# Locating a wanted volume per atom among crystals of space group P1

This entry identifies which of 12 crystals of space group P1 has a volume per atom of 11.5 Å³, within 0.4 Å³. It calculates the volume per atom for one candidate at a time with PET-OMAD-S in UPET.

The candidates and their known mean atomic masses are as follows.

| candidate | mean atomic mass (u) |
|---|---|
| In4B2As5P | 73.87 |
| GaAg2BSe3S | 70.66 |
| ZrHf2Si3N8 | 46.04 |
| Sr4Hf4Pb4BiAs | 155.51 |
| Mg2AsP7 | 34.04 |
| Sc2GeTe2Se2 | 82.24 |
| Cs8Mg4Sb3AsI4 | 105.42 |
| Ga5InAs2P4 | 61.43 |
| AlAgSiTeSe3 | 75.35 |
| Pd4Te3Se4S | 96.37 |
| Zn3Hg3Se2S4 | 90.34 |
| Zn2SnPbSb2As2 | 106.25 |

Earlier results for crystals of space group P1 show that those with a higher mean atomic mass mostly have a larger volume per atom. This guides the choice of candidates.

1. The first result, for Zn3Hg3Se2S4, is 23.1 Å³.
2. That is too high, so the next candidate has a lower mean atomic mass: ZrHf2Si3N8, with a mean atomic mass of 46.04 u. It gives 11.6 Å³.

This crystal meets the target of 11.5 Å³, so no further candidate follows.